### Determination of the pressure that gives Ta3AlCo8 (C2/m) a specified lattice parameter b

This memo describes a search for the pressure at which Ta3AlCo8 (C2/m) has a lattice parameter b of 5.3075 Å, with a tolerance of 0.0020 Å. The calculations use PET-OMat-S in UPET. Calculations are available only at the following settings: 0, 1.5, 3 and 4.5 GPa.

At 0 GPa, the initial run gives 5.3427 Å. With the result too high, the next setting is chosen on the side indicated by physics: pressure usually shortens the lattice parameters. The run at 3 GPa returns 5.3184 Å. Drawing a straight line through the two most recent results gives an estimate of about 4.3 GPa. At 4.5 GPa, the nearest setting available, the value is 5.3068 Å. This is within the tolerance of the target, and the search ends.